Among 9 crystals that contain germanium, a crystal with an effective electron mass of 0.280 mₑ (tolerance 0.020 mₑ) is sought. Candidates are calculated one after the other with PBE using Quantum ESPRESSO. Values of the minimum direct gap are available for all candidates from earlier calculations. They are set out in the following table.

| candidate | minimum direct gap (eV) |
|---|---|
| Si13Ge (R3m) | 1.338 |
| Ge3N4 (Fd-3m) | 1.907 |
| Si3Ge3N8 (C2) | 2.861 |
| In2Cd3GeO8 (Cm) | 0.493 |
| Hf2GeO6 (C2) | 4.458 |
| ZrGeO4 (P4/nbm) | 3.550 |
| SiGe3O8 (Immm) | 1.947 |
| Zr3GeO8 (Amm2) | 2.601 |
| Si4GePbN8 (I-4) | 1.890 |

Among crystals that contain germanium, those with a larger minimum direct gap have mostly been found to have a larger effective electron mass as well. The choice is guided accordingly.

Starting with ZrGeO4, the result is 1.051 mₑ. The value exceeds the target. Next, In2Cd3GeO8 is chosen for its smaller minimum direct gap (0.493 eV), and 0.133 mₑ is obtained. A straight line through the last two results puts the target at a minimum direct gap of about 0.983 eV. Of the remaining candidates, Si13Ge comes nearest (1.338 eV) and gives 0.269 mₑ. The search is ended here, since this crystal is the one sought. It was found after three runs.